We have 14 crystals that contain magnesium. We want one whose band gap is 3.662 eV, give or take 0.100 eV. The band gap comes from PW91 calculations in FLEUR, one crystal after another. The atomic positions and cells were first relaxed with PBEsol. Known in advance: the mean atomic mass of each candidate. Here it is:

| candidate | mean atomic mass (u) |
|---|---|
| MgRu2 (cubic Laves) | 75.48 |
| LaMg2Ni9 (R-3m) | 59.65 |
| Mg2SeS (P3m1) | 39.91 |
| MgCu (P4mm) | 43.93 |
| MgSe (zinc blende) | 51.64 |
| MgHg3O4 (P3m1) | 86.26 |
| MgSe (NiAs type) | 51.64 |
| MgZnO2 (P4/mmm) | 30.42 |
| Mg2ZnCdSe4 (Pm) | 67.79 |
| MgCd2SeS2 (Imm2) | 65.37 |
| MgZr3 (Cu3Au type) | 74.49 |
| Mg3ZnSi2O8 (R-3m) | 23.03 |
| Mg2GeSnO6 (R3) | 33.59 |
| Mg5ZnO6 (C2/m) | 23.57 |

For crystals that contain magnesium, a higher mean atomic mass mostly means a smaller band gap. We use this to choose the next candidate.

First candidate: MgCu. Result: 0.000 eV.

This is too low. So the next crystal should have a lower mean atomic mass. We take Mg3ZnSi2O8, with mean atomic mass 23.03 u. It gives 3.730 eV.

This is the crystal we wanted. It took two runs.